The aim is to find, among 14 crystals of space group C2/m, a crystal whose heat capacity at 300 K is 22.69 J/(K·mol of atoms) to within 0.20 J/(K·mol of atoms). Candidates were calculated one after another using PBEsol in VASP.

The table below gives, for each candidate, the mean nearest-neighbour distance obtained in earlier calculations.

| candidate | mean nearest-neighbour distance (Å) |
|---|---|
| Al2GaCu3O6 | 1.873 |
| Ga2InCu3O6 | 1.893 |
| In2Cu3RhO6 | 1.902 |
| BaSr3Li4P4 | 2.746 |
| TaSb2 | 2.840 |
| BaSrMg4Sb4 | 2.976 |
| Na3Lu2YS6 | 2.723 |
| Cs2KLa3S6 | 3.011 |
| SrCaMg4Sb4 | 2.931 |
| AlGa2Cu3O6 | 1.878 |
| Na3Sc2InS6 | 2.652 |
| Ba3SrLi4P4 | 2.790 |
| Sc2O3 | 2.028 |
| TaAs2 | 2.595 |

Earlier results for crystals of space group C2/m show that those with a larger mean nearest-neighbour distance mostly have a higher heat capacity at 300 K. This tendency guides the choice of the next candidate.

The first candidate is Ba3SrLi4P4, whose heat capacity at 300 K comes out as 23.01 J/(K·mol of atoms).

To lower the result, a candidate with a smaller mean nearest-neighbour distance is needed. BaSr3Li4P4, at 2.746 Å, gives 22.74 J/(K·mol of atoms).

Since the value is within the tolerance, this crystal is identified as the one sought, and no further candidates need to be examined.